## Search among crystals that contain indium for a specified bulk modulus

We sought, among 13 crystals that contain indium, a crystal with a bulk modulus of 82.72 GPa, within 6.00 GPa. The bulk modulus was calculated for one candidate at a time with LDA in VASP. The following table lists, for each candidate, the volume per atom established in earlier calculations.

| candidate | volume per atom (Å³) |
|---|---|
| GaInAg2Te4 (I-4) | 30.461 |
| Ga2In2SbP3 (Cmm2) | 24.091 |
| InCuO2 (P6_3/mmc) | 13.284 |
| Ga3InSb4 (P-43m) | 29.257 |
| GaIn2P3 (I-4m2) | 23.003 |
| YInAg2S4 (I-4) | 23.968 |
| AlGaIn2As4 (Pmm2) | 24.755 |
| MgZrInIr (F-43m) | 17.250 |
| ScInN2 (Pmmn) | 11.601 |
| Ga2InAs2N (P3m1) | 19.807 |
| Ga3InSbP3 (R3m) | 22.785 |
| InSb (wurtzite) | 33.698 |
| YScGaInN4 (P2/m) | 11.707 |

For crystals that contain indium, earlier calculations indicate that the bulk modulus is mostly lower where the volume per atom is larger. This relation informed the order in which candidates were examined.

The first candidate is InSb, for which the bulk modulus comes out at 46.46 GPa.

The result is under the target, so we moved to Ga3InSb4, a crystal with a smaller volume per atom (29.257 Å³). Its value is 52.75 GPa.

The value lies below the target. The next candidate, Ga2In2SbP3, has a smaller volume per atom of 24.091 Å³ and yields 69.18 GPa.

A straight line through the last two results puts the target at a volume per atom of about 19.834 Å³. Of the remaining candidates, Ga2InAs2N comes closest (19.807 Å³), and it gives 79.08 GPa.

This crystal meets the requirement, and no further candidates were examined.